# Finding the biaxial strain in the (0001) plane that gives Si2GeSn2 (R3m) a chosen strain normal to the plane

For Si2GeSn2 (R3m), we search for the biaxial strain in the (0001) plane that brings the strain normal to the plane to 0.5 %, allowing a deviation of 0.1 %. All runs use LDA in CP2K. Only the following settings are available for runs: -2, -1, +1 and +2 %.

At −2 %, the starting point, the result is 0.9 %. Because a crystal that is stretched in a plane usually gets thinner across it, a result that is too high points toward −1 %. Running at −1 %, we obtain 0.4 %. That is within the tolerance, and the search is complete.